At which biaxial strain in the (001) plane does the strain normal to the plane of Sn (I4_1/amd) come to 0.68 %, within 0.10 %? This question is answered here with PET-MAD-S 1.6 calculations in UPET 0.3.1. Only the settings -2, -1, +1 and +2 % were available for the runs.

The search begins at +2 %, where the result is -1.25 %. Physics gives a clear hint here: a crystal that is stretched in a plane usually gets thinner across it. With the value too low, the next setting to try was -1 %, and it produced 0.70 %. As this falls within the allowed deviation from 0.68 %, the search stopped here, having taken two runs in total.